Using the unnamed code and r2SCAN, the maximum zone-centre phonon frequency without LO shift is calculated for candidates from a set of 12 crystals that contain sulfur, one at a time, until a value within 10.00 cm⁻¹ of 406.35 cm⁻¹ is found.

Values of volume per atom for all candidates are available from earlier calculations and are given in the table.

```
candidate   structure  volume per atom (Å³)
Cd2HgSeS2        Imm2                 26.70
Mg8Se3S5         P3m1                 23.99
Zn3CdSe2S2        R3m                 22.54
Cd2HgSe2S       I-4m2                 27.87
Li3PSe2S2        Fmm2                 21.06
Ga2S3              Cc                 21.97
ZnBeS2         Pmc2_1                 16.88
Zr3Te2S           R32                 22.24
Hg3S2Cl2        I2_13                 26.48
Cu3AsS4         I-42m                 18.11
VS2            rutile                 17.35
TeSO6             R-3                  9.47
```

Among crystals that contain sulfur, a larger volume per atom has mostly gone with a lower maximum zone-centre phonon frequency without LO shift in earlier results. The next candidate is chosen on this basis. For Hg3S2Cl2, the first crystal calculated, the maximum zone-centre phonon frequency without LO shift comes out as 311.27 cm⁻¹. Since the value falls short of the target, the search moves to a smaller volume per atom. Mg8Se3S5, at 23.99 Å³, gives 415.22 cm⁻¹. This crystal is the one sought, and the search ends.